The volume per atom of BiSbTeSe2 (R3m) as a function of biaxial strain in the (0001) plane: work so far

The question for BiSbTeSe2 (R3m) is at which biaxial strain in the (0001) plane its volume per atom reaches 28.692 Å³, within 0.040 Å³. We answer it with PBE+D3(BJ) calculations in VASP. The available settings are -1.5, -0.75, 0, +0.75 and +1.5 %, and any answer must come from this list.

The first run, at 0 %, gives 28.885 Å³.

Our current value was too high. Physics helps here: stretching a crystal usually gives it more volume. That fixes the side of the next setting, -0.75 %, and the run there gave 28.692 Å³.

This result is inside the tolerance, so the search is complete.